### Matching a set minimum direct gap across crystals that contain tin

The question is which of 9 crystals that contain tin has a minimum direct gap of 1.60 eV, within 0.04 eV. The minimum direct gap is calculated for one candidate at a time with r2SCAN+D3(BJ) in GPAW 26.7.0.

The table below lists one value per candidate. That value is the formation energy, taken from earlier calculations.

| candidate | structure | formation energy (eV/atom) |
|---|---|---|
| Mg2CdSn5O8 | Pm | −1.634 |
| GeSn3Se8 | P2/m | −0.367 |
| Sn3Se5S | Cm | −0.467 |
| PtSnTe2S2 | P2/m | −0.433 |
| SrSnBr4 | P4/nmm | −1.688 |
| SnPbAs2 | R3m | −0.013 |
| Sn3Se5S | P31m | −0.469 |
| Pt2Sn2SeS7 | Cm | −0.563 |
| GeSn3Se8 | P-3m1 | −0.366 |

The choice of candidate follows a rule for crystals that contain tin. In earlier results, a higher formation energy mostly came with a smaller minimum direct gap.

Candidate one is SnPbAs2. The calculated value is 0.68 eV. The value is too low. The search moves to a lower formation energy. For Pt2Sn2SeS7, with −0.563 eV/atom, the result is 1.61 eV. This result meets the target of 1.60 eV. The search ends with this crystal.